Which strain along [001] under uniaxial stress gives Ba4BiSb2AsO12 (I4/mmm) a volume per atom of 15.069 Å³? A result within 0.010 Å³ counts as a hit. Runs are made with PET-MAD-S 1.6 in UPET. Only a fixed set of settings is available. These are -1, 0, +1 and +2 %.

The first setting tried is 0 %. It yields 14.875 Å³.

So far the result is too low. Since stretching a crystal usually gives it more volume, we move to +1 %. The result is 14.967 Å³.

By a straight line through the last two points, the target lies at about +2.1 %. We run at +2 %, the nearest setting. This gives 15.063 Å³.

The tolerance is met. The search took three runs in total.